We want the pressure at which NbVO4 (Cmmm) has a maximum atomic spin moment of 1.391 μB, to within 0.005 μB. The runs below use PBEsol in GPAW. Only the settings 0, 4, 8 and 16 GPa can be used here, so any value in between has to be judged from these runs.

Run 1 is at 0 GPa and yields 1.448 μB.

Starting from an extreme setting, the first result was too high. Settings on that side are exhausted by definition, so we move inward to 8 GPa. The result there is 1.394 μB.

That meets the target within the tolerance, which ends the search after two runs.